Among 12 crystals of three elements, the search is for a crystal with a formation energy of −1.091 eV/atom, within 0.080 eV/atom, and the candidates are taken one by one and calculated with MACE-MPA-0 using MACE.

For all candidates the mean atomic mass is known in advance, as the following table shows.

| candidate | mean atomic mass (u) |
|---|---|
| MgAl2O4 (Pnma) | 20.3 |
| ZrHf2N (Cmmm) | 115.6 |
| ZnTeO4 (Pnma) | 42.8 |
| CdPb3Te4 (C2/m) | 155.6 |
| Co3Ru2W (P3m1) | 93.8 |
| Al2B3N5 (Cm) | 15.6 |
| Li4GeO4 (Cmcm) | 18.3 |
| Pt2TeSe (P4/mmm) | 149.2 |
| Au6PdPt (P4/mmm) | 185.4 |
| Na2RuO3 (C2/m) | 32.5 |
| CdSnSb2 (I-42d) | 118.7 |
| Cu6PtRh (P-6m2) | 84.9 |

Previous results for crystals of three elements suggest a common trend: where the mean atomic mass is higher, the formation energy is mostly higher as well, and the search draws on this.

The first crystal calculated is Cu6PtRh, which gives −0.041 eV/atom. Since this is too high, a crystal with a lower mean atomic mass is taken next: MgAl2O4, with a mean atomic mass of 20.3 u, which gives −2.985 eV/atom. Drawing a straight line through the two most recent results places the target near a mean atomic mass of 61.9 u, so ZnTeO4, the closest of those left at 42.8 u, is calculated next and yields −1.140 eV/atom. This crystal is therefore the one that was sought, and the search ends here.